The question here is which number of layers brings the band gap of InS (C2/m) to 2.046 eV, within 0.040 eV. I ran PBE+D3(BJ) in the unnamed code to find it. The available runs cover 1, 2, 3 and 5 layers and nothing in between.

I start at 3 layers and get 1.791 eV.
The value is too low. With a single run I cannot tell the direction, so I make a second run at 5 layers, which gives 1.335 eV.
The value moved the wrong way, so the next run is at 2 layers, on the opposite side: 1.929 eV.
Since the last step fell short, I continue to 1 layer and get 2.052 eV.
This result meets the target within the tolerance, and four runs were enough.

Each run discussed in this entry appears in the following table, in the order it was made.

```
layers  band gap (eV)
3               1.791
5               1.335
2               1.929
1               2.052
```